Reaching a chosen mean nearest-neighbour distance in SiGe4 (Imma) by adjusting the biaxial strain in the (010) plane

For SiGe4 (Imma), the biaxial strain in the (010) plane giving a mean nearest-neighbour distance of 2.426 Å within 0.002 Å is sought through SevenNet-l3i5 calculations in SevenNet. Runs are available at -3, -2, -1 and 0 % and at no intermediate values.

At 0 %, the initial calculation yields 2.449 Å.

Because stretching a crystal usually moves its atoms apart, a result that is too high points to −2 % as the next setting. This run gives 2.427 Å.

The result agrees with the target of 2.426 Å within the tolerance, and the search is complete.